At which strain along [0001] under uniaxial stress does HfTi2CN2 (P3m1) reach a volume per atom of 10.73 Å³, within 0.01 Å³? This is determined by calculations with PBE in VASP. Runs exist for 0, +1, +2 and +3 % only. Other settings are not covered.

The first run, at 0 %, gives 10.56 Å³. +2 % is chosen next. The value so far is too low, and stretching a crystal usually gives it more volume. The run with +2 % gives 10.67 Å³. A straight line through the last two runs reaches the target at about +3.1 %. The nearest available setting is +3 %, which gives 10.72 Å³. That lies within the tolerance, so no further runs are made.

The runs described above are listed below in the order in which they were made.

| strain (%) | volume per atom (Å³) |
|---|---|
| 0 | 10.56 |
| 2 | 10.67 |
| 3 | 10.72 |